The task is to find, among 10 crystals of space group Pm, a crystal with a density of 4.30 g/cm³ within 0.07 g/cm³. We use PET-OMAD-S in UPET and treat the candidates one by one.

We know the mean atomic mass of all candidates in advance, as the table below shows.

```
candidate    mean atomic mass (u)
HfSiGe3SnN8                 46.80
SiGeSn2                     84.53
Si2GeSn                     61.88
TaVSe5                      89.54
Cu4Bi3SbS8                  78.71
Ge2SnN4                     45.71
Al4SbAsP2                   45.82
Nb2SbPO10                   35.61
AlGaSbAs                    73.35
GaAl3N4                     25.84
```

For crystals of space group Pm, previous results indicate that mean atomic mass and density mostly rise together, so that a higher mean atomic mass points to a higher density. This serves as a guide in the search.

A first calculation, for AlGaSbAs, returns 4.72 g/cm³.

Too high a value calls for a lower mean atomic mass. With 61.88 u, Si2GeSn fits, and its calculation yields 4.29 g/cm³.

Here the result agrees with the target of 4.30 g/cm³, which identifies this crystal as the one sought.